So here's the problem: of 11 crystals that contain ruthenium, which one has a product of resistivity and mean free path of 10.30 ×10⁻¹⁶ Ω m², to within 0.30 ×10⁻¹⁶ Ω m²? We'll compute the product of resistivity and mean free path one candidate at a time, with PBE in VASP 6.6.1.

From earlier calculations, we already know the Fermi velocity of each candidate:

```
candidate          mean Fermi velocity (×10⁵ m/s)
HfRu2Ge (P4/mmm)                             2.77
TiPtRuW (P4mm)                               3.25
TiCoCuRu (P4mm)                              2.19
TiNbRu2 (Heusler)                            3.25
AlRu2Mo (Heusler)                            2.40
PtRhRu2 (P4mm)                               4.66
RhRu (C2/m)                                  4.97
NiRu2Mo (P-6m2)                              2.85
CoCuRu (I4mm)                                2.86
FeRu2Si (Heusler)                            3.28
NiRhRu (P3m1)                                3.39
```

Among crystals that contain ruthenium, a higher Fermi velocity has mostly gone with a smaller product of resistivity and mean free path in earlier results, so we can use the Fermi velocity as a guide. Let's begin with PtRhRu2. Its product of resistivity and mean free path is 4.59 ×10⁻¹⁶ Ω m². Since that's too low, we look for a lower Fermi velocity. For NiRhRu the Fermi velocity is 3.39 ×10⁵ m/s, and the result is 4.76 ×10⁻¹⁶ Ω m². We're under the target, so the next candidate should have a lower Fermi velocity. NiRu2Mo has 2.85 ×10⁵ m/s, and it comes out at 5.93 ×10⁻¹⁶ Ω m². Too low. We go to a lower Fermi velocity and take AlRu2Mo, whose Fermi velocity is 2.40 ×10⁵ m/s. That gives 10.51 ×10⁻¹⁶ Ω m². That meets the target of 10.30 ×10⁻¹⁶ Ω m² within the tolerance, so this crystal is the answer. The search took four runs.